**Minimum direct gap of Zr2SN2 (P-3m1) as a function of biaxial strain in the (0001) plane**

I wanted to know at which biaxial strain in the (0001) plane the minimum direct gap of Zr2SN2 (P-3m1) reaches 2.53 eV, within 0.01 eV. I answered this with calculations using HSE06 in VASP. I had relaxed the crystal structures with PBEsol before these calculations. Only the settings -1, 0, +1 and +2 % are open to calculation here.

My first run was at +1 %, and the result is 2.60 eV. Since the result is too high and one run cannot show the direction, I ran a second calculation at +2 %. The result is 2.53 eV. I accepted this value, since it lies within the tolerance, and made no further runs.